This search targets a density of 4.67 g/cm³, within 0.01 g/cm³, for AlGaSbAs (R3m). The variable is the biaxial strain in the (0001) plane, and MACE-MPA-0 calculations in MACE 0.3.16 supply each value. Runs are available at -0.8, 0, +0.8 and +1.6 % and at no other settings.

Starting at 0 %, we find 4.62 g/cm³. The search now has a value that is too low. Because stretching a crystal usually lowers its density, it turns to −0.8 %, and this run produces 4.67 g/cm³. With this result inside the tolerance, the search concludes.